The band gap of CaMgTe2 (P3m1) should reach 2.01 eV within 0.02 eV. The biaxial strain in the (0001) plane is varied to find the point. Method: WC, program: FLEUR MaX-R8.1. The input structures had been relaxed with PBEsol first. The available settings are 0, +1.2, +2.4 and +3.6 %. No others can be run.

The search starts at 0 %, which gives 2.26 eV.

Run one was at an extreme setting. The value was above the target. Only one direction is left to search. +2.4 % was tried next. Result: 2.01 eV. The target was 2.01 eV. This result is within the tolerance. No further runs are needed.